For 11 crystals with the antifluorite structure, a band gap of 2.5 eV is sought, within 0.1 eV. One candidate at a time is calculated, using PW91 in PySCF. The crystal structures were relaxed beforehand with PBEsol. This is a different method.

For each candidate, the mean atomic mass is known in advance. The values are as follows.

\begin{tabular}{lr}
\hline
candidate & mean atomic mass (u) \\
\hline
Li2O & 10.0 \\
K2Pt & 91.1 \\
K2S & 36.8 \\
Ti2Co & 51.6 \\
K2Se & 52.4 \\
Na2S & 26.0 \\
K2Te & 68.6 \\
Na2O & 20.7 \\
In2Au & 142.2 \\
Na2Se & 41.7 \\
Na2Te & 57.9 \\
\hline
\end{tabular}

The choice is guided by earlier results for crystals with the antifluorite structure. In these, a higher mean atomic mass mostly went with a smaller band gap.

First, K2Te is calculated. The result is 2.2 eV.

The result is too low. A lower mean atomic mass is therefore sought. Na2Te is chosen (57.9 u), and it gives 2.0 eV.

For Na2Te, the value moved the wrong way. The mean atomic mass is therefore not the only factor. The search goes on. Since the value was below the target, we chose a crystal with a lower mean atomic mass. The choice was Na2Se, at 41.7 u, which gave 2.1 eV.

The value is too low. The next candidate, Na2S, has a lower mean atomic mass (26.0 u). For it, 2.5 eV is obtained.

This crystal is accordingly the one looked for, and no further crystals are examined.